The task is to find which of 11 crystals of space group P3m1 has a maximum zone-centre phonon frequency without LO shift of 430.5 cm⁻¹, within 20.0 cm⁻¹. The maximum zone-centre phonon frequency without LO shift is calculated for one candidate at a time, with AM05 in VASP 6.6.1.

For each candidate, the mean atomic mass is known in advance, as the following table shows.

```
candidate  mean atomic mass (u)
CdHgSeS                  106.01
SiGe3                     61.49
GaAlAs2                   61.64
AlBN2                     16.45
ScAlN2                    24.99
AlAgTe2                   97.51
In2SbAs                  106.58
LiAgF2                    38.20
Al2PN                     24.74
SiGe                      50.36
AlCuTe2                   86.43
```

To decide which candidate to try, we rely on earlier results for crystals of space group P3m1, in which those with a higher mean atomic mass mostly have a lower maximum zone-centre phonon frequency without LO shift.

1. The search starts with ScAlN2, for which the result is 661.9 cm⁻¹.
2. The result is too high, so we pick SiGe3, which has a higher mean atomic mass of 61.49 u. Its calculation gives 393.5 cm⁻¹.
3. As this falls short, the next choice is SiGe, whose mean atomic mass of 50.36 u is lower, and its result is 473.4 cm⁻¹.

After three runs, the search stops without finding the crystal it was meant to find. The rule behind the search and the values obtained so far place the wanted mean atomic mass between 50.36 u and 61.49 u, but no remaining candidate has a mean atomic mass in that range. Of the crystals computed, SiGe3 came closest, with 393.5 cm⁻¹.